Adjustment of share of Ta replaced by Nb to reach a set volume per atom for Ta6CN2 (P-31m)

The aim was to find the share of Ta replaced by Nb at which the volume per atom of Ta6CN2 (P-31m) reached 13.54 Å³, within 0.01 Å³. This was determined by calculations with r2SCAN in VASP 6.6.1. At no setting other than 0, 33.3, 66.7, 83.3 and 100 % was a run possible.

The search began at 83.3 %, where the calculation gave 13.62 Å³.
The result exceeded the target, but one run alone did not indicate the direction. A second run at 33.3 % gave 13.54 Å³.
The target of 13.54 Å³ was thereby met within the tolerance, and the search ended after two runs.